At what thickness of a film with (110) faces is the density of states near the Fermi level of GaCo (CsCl type) 0.680 states/eV per atom, to within 0.020 states/eV per atom? We find out with PBE calculations in VASP. Runs are possible only at 6.1, 8.1, 10.2 and 12.2 Å.

Starting at 8.1 Å, the calculation returns 0.805 states/eV per atom. The value is too high. To learn which way it moves, we run at 10.2 Å as well and obtain 0.668 states/eV per atom. The value falls within the tolerance. No further run is needed.